# Adjustment of biaxial strain in the (10-10) plane to set the mean nearest-neighbour distance of C (P6_3/mmc)

The aim was to find the biaxial strain in the (10-10) plane at which the mean nearest-neighbour distance of C (P6_3/mmc) reached 1.527 Å, within 0.002 Å. This was answered with PBE calculations in VASP. The set of settings was fixed in advance at -4.5, -3, -1.5 and 0 %, so runs could be made at these values only.

The run at 0 % came first and gave 1.543 Å.

So far the value had been too high. It is known that stretching a crystal usually moves its atoms apart. On that basis −3 % was chosen next, and it gave 1.510 Å.

A linear estimate from the last two runs put the target at about −1.5 %. The run was made at −1.5 %, the nearest available, and gave 1.526 Å.

The result fell within the tolerance, and no further runs were needed.